We searched 16 crystals that contain gallium for a crystal whose cohesive energy equals 2.88 eV/atom to within 0.07 eV/atom, calculating one candidate at a time with RPA@HF in VASP 6.6.1. Prior to these calculations, the structures were relaxed with r2SCAN. The following table gives the mean atomic mass of each candidate, which was available beforehand.

\begin{tabular}{lrr}
\hline
candidate & structure & mean atomic mass (u) \\
\hline
GaN & zinc blende & 41.9 \\
GaAgO2 & P3m1 & 52.4 \\
GaAs & wurtzite & 72.3 \\
Ga2S3 & Imm2 & 47.1 \\
GaAlN2 & P3m1 & 31.2 \\
LiGaO2 & R3m & 27.2 \\
Be2GaCuS4 & I-42m & 34.9 \\
GaAgO2 & R-3m & 52.4 \\
GaN & wurtzite & 41.9 \\
GaAlN2 & Pmc2\_1 & 31.2 \\
GaAs & zinc blende & 72.3 \\
GaAgSe2 & P-4m2 & 83.9 \\
GaP & wurtzite & 50.3 \\
Li3Al2GaO6 & Cm & 20.0 \\
Ga2Se3 & Imm2 & 75.3 \\
GaP & zinc blende & 50.3 \\
\hline
\end{tabular}

Earlier results for crystals that contain gallium had shown a tendency for those with a higher mean atomic mass to have a lower cohesive energy, and the search made use of this.

The initial candidate, GaP (zinc blende), gave a cohesive energy of 3.37 eV/atom.

The value was above the target. A crystal with a higher mean atomic mass, GaAs (wurtzite) at 72.3 u, was calculated next and yielded 2.99 eV/atom.

The straight line through the previous two results reached the target at a mean atomic mass of about 78.7 u. Among those left, Ga2Se3 was nearest, at 75.3 u, and its result was 3.08 eV/atom.

With Ga2Se3, the value departed from the target, contrary to the guide. Since the mean atomic mass was evidently not the only influence, more candidates were tried. Since the value exceeded the target, the next candidate had a higher mean atomic mass. This was GaAgSe2 (83.9 u), which gave 2.90 eV/atom.

This matched the target of 2.88 eV/atom within the tolerance, so this crystal was the one being looked for.